The target is a density of states near the Fermi level of 0.446 states/eV per atom, with a tolerance of 0.010 states/eV per atom. There are 8 crystals that contain manganese to choose from. We calculate them one at a time, with PBE+SOC in Elk 10.4.9. All structures had been relaxed in advance. That relaxation used PBEsol, a different method. We already know the mean atomic mass of each candidate. They are shown in the table below.

| candidate | structure | mean atomic mass (u) |
|---|---|---|
| MnS | rock salt | 43.5 |
| MnNiSe2 | P-3m1 | 67.9 |
| MnZn | CsCl type | 60.2 |
| MnAlAu2 | Heusler | 119.0 |
| MnAu | CsCl type | 126.0 |
| MnAlCd2 | Heusler | 76.7 |
| MnNi | CsCl type | 56.8 |
| MnAl | CsCl type | 41.0 |

The mean atomic mass is a good guide here. For crystals that contain manganese, earlier results show that a higher mean atomic mass mostly means a lower density of states near the Fermi level. We choose candidates with this in mind.

We start with MnZn. The calculation gives 0.488 states/eV per atom. This result is too high. So we pick a crystal with a higher mean atomic mass. We choose MnNiSe2, whose mean atomic mass is 67.9 u. It gives 0.445 states/eV per atom. That is a match. The crystal meets the target of 0.446 states/eV per atom, and the search ends after two runs.